Matching the lattice parameter c of Al2Ga2Sb3P (Amm2) to a goal through the pressure

At what pressure does the lattice parameter c of Al2Ga2Sb3P (Amm2) come to 11.9527 Å, within 0.0050 Å? Calculations with PET-MAD-S 1.6 in UPET answer this. The available settings are limited to 0, 0.5, 1 and 1.5 GPa.

Our first try is at 0 GPa, which gives 11.9858 Å.
Our current value is too high, and pressure usually shortens the lattice parameters. The search therefore moves to 1 GPa, which gives 11.9161 Å.
Drawing a straight line through the last two results, we expect the target near 0.47 GPa. We take the closest available setting, 0.5 GPa, and get 11.9497 Å.
This lies within the tolerance around the target of 11.9527 Å, and the search stops after three runs.